Among 12 crystals of two elements, I looked for one with a mean nearest-neighbour distance of 1.91 Å, within 0.04 Å, calculating the mean nearest-neighbour distance with LAK in VASP for one candidate at a time.

The known values of mean atomic mass for the candidates are these:

| candidate | mean atomic mass (u) |
|---|---|
| LaTe (rock salt) | 133.3 |
| Ta3Ga (Cmmm) | 153.1 |
| SiC (P3m1) | 20.0 |
| SrO (rock salt) | 51.8 |
| SiGe (P-6m2) | 50.4 |
| Al5Mo (P6_322) | 38.5 |
| TiCd (P4/nmm) | 80.1 |
| Al2O3 (R3m) | 20.4 |
| TaRu (CsCl type) | 141.0 |
| Al3Cu (P4/mmm) | 36.1 |
| MgH2 (Imma) | 8.8 |
| Si2Pb (P3m1) | 87.8 |

To choose the next candidate, I relied on earlier results for crystals of two elements: those with a higher mean atomic mass mostly show a larger mean nearest-neighbour distance.

The first calculation, for TaRu, gave 2.77 Å. This value is too high. A lower mean atomic mass was called for, so I chose SrO, at 51.8 u, which gave 2.60 Å. As the value was too high, I moved to MgH2, whose mean atomic mass of 8.8 u is lower. It gave 1.84 Å. Joining the last two results by a straight line suggests a mean atomic mass of about 12.8 u. I took SiC (20.0 u), the nearest of those left, and obtained 1.89 Å. This is the crystal sought. The search took four runs in total.